Finding a target formation energy among crystals that contain vanadium

This search looked among 14 crystals that contain vanadium for one with a formation energy of -1.960 eV/atom, within 0.100 eV/atom. Candidates were calculated one after another using r2SCAN in VASP 6.6.1.

Values of the mean nearest-neighbour distance were available from earlier calculations for all candidates. They are collected in the table below.

| candidate | structure | mean nearest-neighbour distance (Å) |
|---|---|---|
| V2Pb3O7 | I4/mmm | 2.11 |
| TiTaVSi3 | Imm2 | 2.49 |
| NbV4Si3 | I4/mcm | 2.45 |
| HfV5N6 | P-6m2 | 2.07 |
| VMo2Si5Ge | Cm | 2.57 |
| Nb2VB6 | R-3m | 1.96 |
| VF3 | R-3c | 1.94 |
| VFeO4 | Cmcm | 1.75 |
| VWN2 | Pmma | 2.12 |
| ZrVMnOs | F-43m | 2.68 |
| NbV3C4 | Pm-3m | 2.13 |
| Ti3VWSi3 | P6_322 | 2.54 |
| MgV2ZnF10 | C2 | 1.92 |
| MgVAsO6 | Cm | 1.73 |

For crystals that contain vanadium, earlier results indicated that the formation energy is mostly higher where the mean nearest-neighbour distance is larger. This was used to pick candidates.

VWN2 was taken as the first candidate. Its formation energy was -0.754 eV/atom. Being too high, this pointed to a crystal with a smaller mean nearest-neighbour distance. The choice was VFeO4, with 1.75 Å, and it gave -2.164 eV/atom. This was too low, so a crystal with a larger mean nearest-neighbour distance came next: MgV2ZnF10, with a mean nearest-neighbour distance of 1.92 Å. It gave -3.227 eV/atom. Against expectation from the mean nearest-neighbour distance, the result for MgV2ZnF10 moved away from the target. The search continued with other candidates. Being too low, this pointed to a crystal with a larger mean nearest-neighbour distance. The choice was V2Pb3O7, with 2.11 Å, and it gave -1.928 eV/atom. This crystal met the target of -1.960 eV/atom and was therefore the one sought.